Searching crystals that contain indium for a given elastic constant C12

We search 11 crystals that contain indium for an elastic constant C12 of 66.9 GPa, allowing 4.0 GPa. The candidates are calculated one after another with PBEsol, using the unnamed plane-wave code.

The table below lists the volume per atom of every candidate, taken from earlier calculations.

| candidate | volume per atom (Å³) |
|---|---|
| Ba2InOsO6 (Fm-3m) | 13.8 |
| GaIn5As6 (P31m) | 27.2 |
| InCu4Au (F-43m) | 13.8 |
| Al4InN5 (R-3m) | 9.1 |
| Al3GaIn2P6 (P3m1) | 22.0 |
| GaInCdTe4 (I-4) | 32.6 |
| In3AsP2 (P-4m2) | 26.3 |
| GaIn2P3 (P3m1) | 23.6 |
| In2CdS4 (spinel) | 22.8 |
| La3InO (Pm-3m) | 25.2 |
| In5SbAsP3 (R3m) | 27.7 |

The choice is guided by earlier results for crystals that contain indium, in which a larger volume per atom mostly comes with a lower elastic constant C12. The search starts with Ba2InOsO6, which gives 96.0 GPa. The result is above the target. We therefore turn to a crystal with a larger volume per atom, namely In2CdS4 (22.8 Å³), and obtain 64.5 GPa. Since this result lies within the tolerance, this crystal is the one sought.